In-plane stress of Mg6SeS5 (P3m1) as a function of biaxial strain in the (10-10) plane

For Mg6SeS5 (P3m1), the biaxial strain in the (10-10) plane is sought at which the in-plane stress equals -0.742 GPa, with a tolerance of 0.200 GPa. The values are obtained from calculations with SevenNet-0 in SevenNet. Calculations can be performed only at the following settings: -2, -1, +1 and +2 %.

The search begins at +2 %, where the result is 1.663 GPa. The result so far is too high. The relation that more stretching needs more tensile stress determines the side on which the search continues, and the calculation at -1 % yields -0.840 GPa. With this result the target of -0.742 GPa is met within the tolerance, and the search is complete. The exact target of -0.742 GPa would, according to interpolation between the runs, be attained at about -0.88 %.